For GaBN2 (P-62m), which pressure gives a lattice parameter c of 6.0167 Å? A result within 0.0100 Å counts. We find out with LDA in VASP. The calculations can be done at 0, 0.5, 1 and 2 GPa. No other settings are available.

The first run, at 0 GPa, gives 6.2809 Å. The last value was too high. Since pressure usually shortens the lattice parameters, the right move is toward 0.5 GPa. The result there is 6.2009 Å. A straight line through the last two runs reaches the target at about 1.65 GPa. The nearest available setting is 2 GPa. It gives 6.0147 Å. This is close enough to the target of 6.0167 Å, and we stop after three runs.